Selecting from crystals of three elements by band gap

The aim is to find, among 12 crystals of three elements, a crystal whose band gap is within 0.10 eV of 0.59 eV. Each candidate is calculated in turn with TASK in GPAW 26.7.0. All crystal structures were relaxed beforehand with r2SCAN.

Each candidate's mean atomic mass, already known, is listed in the table.

```
candidate         structure  mean atomic mass (u)
MgSiO3                   Cm                  20.1
K4ZnAs2                R-3m                  53.1
ZrSO                 P4/nmm                  46.4
ZrPdSn         half-Heusler                 105.5
TiRuTe         half-Heusler                  92.2
SrTiO3               I4/mcm                  36.7
RbCaF3     cubic perovskite                  36.5
CuSbS2                 Pnma                  62.4
TaRuP          half-Heusler                 104.3
YInN2                  C2/m                  57.9
BaTiO3                 P4mm                  46.6
Ga3TlS4                I422                  67.7
```

Among crystals of three elements, a higher mean atomic mass has mostly gone with a smaller band gap in earlier results. The choice is guided by this.

1. The first candidate, YInN2, gives 2.14 eV.
2. Too high. The next candidate has a higher mean atomic mass: Ga3TlS4, at 67.7 u, gives 1.20 eV.
3. The value exceeds the target, so TiRuTe, with a higher mean atomic mass of 92.2 u, comes next and gives 1.16 eV.
4. A higher mean atomic mass should lower the result, so TaRuP (104.3 u) is calculated next, giving 1.00 eV.
5. Since the result is too high, we turn to a higher mean atomic mass and take ZrPdSn (105.5 u). It gives 0.65 eV.

After five runs, ZrPdSn meets the target with 0.65 eV.